The pressure at which MnAlFe2 (Heusler) reaches a given maximum atomic spin moment

Using PBEsol in GPAW, we look for the pressure that gives MnAlFe2 (Heusler) a maximum atomic spin moment of 2.024 μB, within 0.009 μB. Calculations are available only at the following settings: 0, 3, 6 and 12 GPa.

The search starts at 6 GPa, where the calculation gives 2.041 μB. The value is too high. Since one run alone does not show which way to go, we make a second at 3 GPa, which gives 2.067 μB.

The result moved away from the target, so the next run lies on the opposite side, at 12 GPa. It gives 1.994 μB. Neither 6 GPa nor 12 GPa gives a result within the tolerance, although the target of 2.024 μB lies between them and they are neighbours among the available settings. Of the two, 6 GPa is closer, at 2.041 μB. Drawing a straight line between the two results, one reaches the target at about 8.2 GPa.

It is useful to see the whole sequence at once, and the table below gives each run in the order in which it was made.

| pressure (GPa) | max. spin moment of an atom (μB) |
|---|---|
| 6 | 2.041 |
| 3 | 2.067 |
| 12 | 1.994 |